The aim is the biaxial strain in the (001) plane at which RuSb2 (Pnnm) has a strain normal to the plane of 1.24 %, to within 0.10 %. Calculations use TPSS in VASP. The choice is limited to -2, -1, +1 and +2 %, since calculations are possible at these settings and at no others.

At +2 %, the first calculation gives -0.88 %. It is known that a crystal that is stretched in a plane usually gets thinner across it. Because the current value is too low, the next run used +1 % and obtained -0.47 %. A straight line through the last two runs reaches the target at about -3.2 %. The nearest available setting, -2 %, gives 1.17 %. This is within the tolerance. The search is complete after three runs.